**Finding the strain along [001] under uniaxial stress that gives RbGeI2Br (Cm) a desired maximum zone-centre phonon frequency without LO shift**

Calculations with PBEsol in GPAW are used to determine the strain along [001] under uniaxial stress at which RbGeI2Br (Cm) reaches a maximum zone-centre phonon frequency without LO shift of 177.4 cm⁻¹, allowing a deviation of 0.9 cm⁻¹. Calculations are available only at 0, +1.2, +2.4 and +3.6 %, so the answer can be given only in terms of these settings.

A first calculation at 0 % gives a value of 160.7 cm⁻¹.
The opening run used a setting at the limit of the range, and its value turned out to be too low. This left only one side of the range open, so the search moved on to +1.2 %, where the value was 166.9 cm⁻¹.
A straight line through the last two runs reaches the target at about +3.2 %. The nearest available setting is +3.6 %, which gives 178.0 cm⁻¹.
No further calculation is required, as this result already lies within the tolerance.